## Finding the strain along [100] under uniaxial stress that gives Ta8Nb2C5 (C2/m) a chosen volume per atom

The volume per atom of Ta8Nb2C5 (C2/m) is to be brought to 14.220 Å³, within 0.010 Å³, by choosing the strain along [100] under uniaxial stress. PET-OMat-S calculations in UPET 0.3.1 are used. Calculations are available only at 0, +1.5, +3 and +4.5 %.

The first run is made at 0 %. The result is 14.011 Å³. The last result was too low. In general, stretching a crystal usually gives it more volume. This led to +3 % as the next setting, with a result of 14.194 Å³. The step went in the right direction but fell short. At +4.5 %, further along, the value is 14.226 Å³. This is within the tolerance, and the search ended.